The aim is to locate the biaxial strain in the (10-10) plane for which the volume per atom of ZrGe2SnO6 (R3m) comes to 14.45 Å³ within 0.03 Å³, using LAK in VASP 6.6.1. Only -1, 0, +1 and +2 % are available as settings for the runs.

The first run, at +2 %, gives 14.64 Å³. At this point the result is too high. We know that stretching a crystal usually gives it more volume, so the search moves to 0 %, and that run gives 14.30 Å³.

Drawing a straight line through the two most recent points puts the target near +0.9 %, so the next run is at +1 %, the closest setting available, and it yields 14.47 Å³. The result is within the tolerance, which ends the search after three runs.